The task here is to find, among 12 crystals of three elements, a crystal whose formation energy is -0.4419 eV/atom within 0.1000 eV/atom. Each candidate is calculated in turn with r2SCAN+rVV10+SOC in the unnamed plane-wave code. For every candidate we already know the mean atomic mass, as given in the following table.

\begin{tabular}{lrr}
\hline
candidate & structure & mean atomic mass (u) \\
\hline
HgPb3Se4 & P-43m & 142 \\
Hg3PbSe4 & P-43m & 141 \\
Ti3C2N & I4/mmm & 30 \\
GaInAg2 & P4/mmm & 100 \\
Mo6BC3 & Amm2 & 62 \\
AlWN2 & P3m1 & 60 \\
TlAsF6 & R-3 & 49 \\
Pt3Te4Se2 & R3 & 139 \\
CaSnF6 & Fm-3m & 34 \\
TaNbP2 & P-6 & 84 \\
GeBi2Te4 & R3m & 143 \\
PdPtSi2 & Pmn2\_1 & 89 \\
\hline
\end{tabular}

To guide the choice, we rely on earlier results for crystals of three elements: in these, a higher mean atomic mass is mostly found together with a higher formation energy.

We begin with TlAsF6, whose formation energy comes out at -2.3380 eV/atom. This is too low, so the next candidate should have a higher mean atomic mass. We take Pt3Te4Se2, with a mean atomic mass of 139 u, and obtain -0.3924 eV/atom. The result agrees with the target within the tolerance, so the search ends with this crystal.